Which of the crystals that contain tungsten has the wanted minimum direct gap

I search 14 crystals that contain tungsten for a minimum direct gap of 3.014 eV, allowing 0.100 eV. One candidate at a time, I compute the minimum direct gap with r2SCAN in the unnamed plane-wave code. All structures were first relaxed with PBEsol, and I used them as they were.

The table lists the mean atomic mass, which I already have for all candidates.

```
candidate,mean atomic mass (u)
WMoO6 (P4/mmm),46.97
WO3 (P6/mmm),57.96
HfWO5 (I4mm),63.19
Na6WSiO8 (P2),29.87
Na6WPbO8 (P2),41.06
WMoO6 (Amm2),46.97
WSnO5 (I4mm),54.65
WSiO5 (Pm),41.70
WSnO5 (Amm2),54.65
Na6WGeO8 (P2),32.65
Na6WSnO8 (P2),35.53
WSnO5 (Pm),54.65
WTeO6 (R-3),50.93
WMoO6 (P2_1),46.97
```

I choose using a trend from earlier results for crystals that contain tungsten: where the mean atomic mass is higher, the minimum direct gap is mostly smaller. My first choice is WSnO5 (Pm), which gives 1.396 eV. The result is below the target. Next I try Na6WSnO8, whose mean atomic mass is lower (35.53 u), and obtain 3.070 eV. This is the crystal I was looking for, found after two runs.